**Searching crystals that contain strontium for one with the wanted minimum direct gap**

To find a crystal with a minimum direct gap of 2.693 eV (within 0.100 eV) among 9 crystals that contain strontium, I ran TPSS calculations in Quantum ESPRESSO, one candidate after another. Bear in mind that the structures were relaxed with a different method, r2SCAN, before these runs.

The table below lists each candidate together with its mean atomic mass, known beforehand.

| candidate | structure | mean atomic mass (u) |
|---|---|---|
| Sr4IBr7 | Cm | 86 |
| Sr2ZrO4 | I4/mmm | 47 |
| SrHfAl2O6 | P4/mmm | 42 |
| BaSrCl2F2 | Imma | 56 |
| SrTiAl2O6 | P4/mmm | 29 |
| Sr2OF2 | Cmmm | 46 |
| SrCaSi | Pnma | 52 |
| SrO | rock salt | 52 |
| Sr3ZrTi2O9 | Cmmm | 40 |

Among crystals that contain strontium, a higher mean atomic mass usually goes with a larger minimum direct gap, at least in earlier results. That steered which candidates I picked.

SrTiAl2O6 was calculated first and gave a minimum direct gap of 0.990 eV. Being below the target, this pointed towards a higher mean atomic mass, so I took Sr2ZrO4 next, with a mean atomic mass of 47 u, and got 3.542 eV. Since the result is above the target, I picked Sr3ZrTi2O9, whose mean atomic mass is lower, at 40 u. It came out at 2.678 eV. This crystal fits the target, so no further candidates needed checking.